### A worked search: matching a target formation energy among crystals of four elements

We want to find, among 14 crystals of four elements, a crystal with a formation energy of -1.47 eV/atom, allowing 0.09 eV/atom either way. The formation energy is calculated for one candidate after another with r2SCAN in VASP. Here is the mean nearest-neighbour distance for each candidate, as found in earlier calculations.

\begin{tabular}{lrr}
\hline
candidate & structure & mean nearest-neighbour distance (Å) \\
\hline
LiTa2AgO6 & Cmmm & 2.0792 \\
Ge7Te3Se3S & Cm & 2.5883 \\
Zr8SiCN6 & C2/m & 2.3077 \\
Ti2Mo2CN3 & R3m & 2.1136 \\
Cd4Te2SeS & P-42m & 2.6584 \\
Ga2InSb2P & I-4m2 & 2.5769 \\
GaInCu2S4 & I-42m & 2.3234 \\
YAl2Cu3O6 & C2/m & 1.8945 \\
AlIn3As3N & P3m1 & 2.4043 \\
TaAlPb2O6 & Pmm2 & 2.0718 \\
ZrHfTi4N6 & Cm & 2.1132 \\
Hf5Ge2SnC2 & R3m & 2.3729 \\
Ge2BiSbS5 & Cm & 2.4896 \\
SrPt2BiP & I4mm & 2.6658 \\
\hline
\end{tabular}

For crystals of four elements, earlier results suggest that a larger mean nearest-neighbour distance usually goes with a higher formation energy. This helps us decide which candidate to try.

First up is AlIn3As3N, for which we obtain -0.22 eV/atom. The result is above the target. Following the rule of thumb, we move to a smaller mean nearest-neighbour distance and choose TaAlPb2O6 (2.0718 Å), which gives -2.46 eV/atom. If the mean nearest-neighbour distance and the result were linked by a straight line, the target would sit at about 2.2188 Å. We choose Zr8SiCN6, whose mean nearest-neighbour distance of 2.3077 Å is closest, and get -1.47 eV/atom. This crystal matches the target closely enough, and the search is complete.